At which strain along [0001] under uniaxial stress does Ti2CN (R-3m) reach a mean nearest-neighbour distance of 2.114 Å, within 0.001 Å? This is answered with PBEsol calculations in VASP 6.6.1. Only the settings -1.6, -0.8, 0, +0.8 and +1.6 % are available for calculation.

The first run, at -1.6 %, gives 2.108 Å.

The last result was too low. The relevant physical fact is that stretching a crystal usually moves its atoms apart. Accordingly, 0 % was chosen next. This run gave 2.114 Å.

The target is met within the tolerance. The search ends with this run.